### Searching crystals that contain selenium for a target longitudinal speed of sound

Among 10 crystals that contain selenium, I wanted one with a longitudinal speed of sound of 3.7 km/s, to within 0.1 km/s. The longitudinal speed of sound was calculated with PET-MAD-S 1.6 in UPET for one candidate at a time. The table below gives the mean nearest-neighbour distance of each candidate, taken from earlier calculations.

```
candidate           mean nearest-neighbour distance (Å)
Cu4TeSeS2 (P3m1)                                 2.2794
Sn4Se5S3 (Cm)                                    2.6442
ZnGa4CdSe8 (C2)                                  2.4200
Pb2SeS (P4/mmm)                                  3.0424
Ag3AsSe4 (Pmn2_1)                                2.4566
Mg7Te5SeS (Cm)                                   2.6576
Zn10TeSe8S (Cm)                                  2.4373
Zn3Cd3Te4Se2 (Pm)                                2.6099
Bi2Sb2Te5Se (Pm)                                 3.0050
Mg4Ga2Ag2Se7S (Pm)                               2.4453
```

In earlier results for crystals that contain selenium, the longitudinal speed of sound is mostly lower when the mean nearest-neighbour distance is larger. This trend guides the choice.

First candidate: Zn3Cd3Te4Se2, with 3.5 km/s.

That is too low, so next is a crystal with a smaller mean nearest-neighbour distance: Ag3AsSe4, with 2.4566 Å. It gives 3.0 km/s.

For Ag3AsSe4 the value went the wrong way despite its mean nearest-neighbour distance. The rule of thumb does not hold every time, and I carried on. To bring the value up I chose Cu4TeSeS2, with a smaller mean nearest-neighbour distance (2.2794 Å). It gives 4.2 km/s.

From a linear estimate over the last two runs, the mean nearest-neighbour distance should be about 2.3532 Å. The closest remaining candidate is ZnGa4CdSe8 at 2.4200 Å, which gives 3.7 km/s.

With 3.7 km/s, ZnGa4CdSe8 reaches the target of 3.7 km/s. I needed four runs.